At which biaxial strain in the (001) plane does the strain normal to the plane of HfTeF2 (P4/mmm) come to 0.213 %, within 0.020 %? This is determined here by calculations with PBEsol, carried out in GPAW. Runs can be performed at -2, -1, +1 and +2 %, and at no settings in between.

Starting from −1 %, the first result is 0.091 %. At this point the result is too low. It is known that a crystal that is stretched in a plane usually gets thinner across it. This points the search toward −2 %, where the value is 0.212 %. The value is close enough to the target, and the search ends after two runs.